We search for the biaxial strain in the (0001) plane at which the density of Si2GeSn (P31m) reaches 4.491 g/cm³ within 0.010 g/cm³, computing each run with r2SCAN in the unnamed plane-wave code. Runs are possible only at -3, -2, -1 and 0 %, and the search therefore stays within this set.

At 0 %, the first calculation yields 4.267 g/cm³. So far the value is too low. We know that stretching a crystal usually lowers its density. The next run therefore uses -1 % and returns 4.340 g/cm³.

The last two runs define a line that meets the target at roughly -3.1 %. We take the nearest setting, -3 %, and get 4.489 g/cm³. This lies within the tolerance, and the search ends after three runs.